Which of 10 crystals of space group Fm-3m has a longitudinal speed of sound of 6.36 km/s, within 0.06 km/s? The longitudinal speed of sound is calculated for one candidate at a time, with MACE-MPA-0+D3(BJ) in MACE.

Earlier calculations give the volume per atom for each candidate, as shown below.

| candidate | volume per atom (Å³) |
|---|---|
| Sr2HfGeO6 | 12.4 |
| BaSrTi2O6 | 12.5 |
| BaSrZr2O6 | 14.9 |
| Na2TaNbO6 | 12.6 |
| Ba2BiSbO6 | 16.1 |
| Sr2TiPbO6 | 13.6 |
| BaSrHf2O6 | 14.3 |
| BaCaZr2O6 | 14.7 |
| Ca6SiGeO2 | 21.0 |
| Ca2TiSnO6 | 12.4 |

Since earlier results for crystals of space group Fm-3m show that a larger volume per atom mostly comes with a lower longitudinal speed of sound, the candidates are chosen with this in mind.

The first candidate is BaCaZr2O6, and its longitudinal speed of sound comes out as 7.35 km/s.

The value is above the target, which points to a larger volume per atom. Accordingly, Ba2BiSbO6 (volume per atom 16.1 Å³) is calculated and gives 5.38 km/s.

The last two results indicate, by a linear estimate, a volume per atom of roughly 15.4 Å³. Among those left, BaSrZr2O6 with 14.9 Å³ is nearest, and its result is 7.05 km/s.

The search is therefore concluded without a crystal that meets the target of 6.36 km/s. On the evidence collected and by the search rule, the volume per atom of the wanted crystal should lie between 14.9 Å³ and 16.1 Å³. No candidate that has not yet been computed lies in this range. Of the crystals examined, BaSrZr2O6 came closest, with 7.05 km/s.